The share of Ge replaced by Pb at which the volume per atom of GeTe (R3m) reaches 26.04 Å³, within 0.40 Å³, was determined from PET-OMAD-S calculations performed with UPET. Runs can be performed only at the settings 0, 25, 50, 75 and 100 %, and no intermediate values are accessible.

A value of 32.46 Å³ resulted from the initial run at 75 %. As the result exceeded the target and one run does not indicate the direction, a second calculation was performed at 25 %, yielding 28.83 Å³. A further step in the same direction was taken to 0 %, because the previous one had fallen short. This gave 26.09 Å³. With this value, the target is reproduced within the tolerance, and the search was terminated.